Finding the biaxial strain in the (11-20) plane that gives Si3N4 (P6_3/m) a chosen density

We seek the biaxial strain in the (11-20) plane at which Si3N4 (P6_3/m) has a density of 3.18 g/cm³, to within 0.01 g/cm³, and we use PET-OMAD-S+D3(BJ) in UPET to find it. Our calculations admit no settings other than 0, +1, +2 and +3 %.

The search opens with a run at 0 %. It yields 3.21 g/cm³. So far the value is too high. Given that stretching a crystal usually lowers its density, the search turns to +1 %, where the calculation yields 3.18 g/cm³. The value falls within the tolerance, which concludes the search.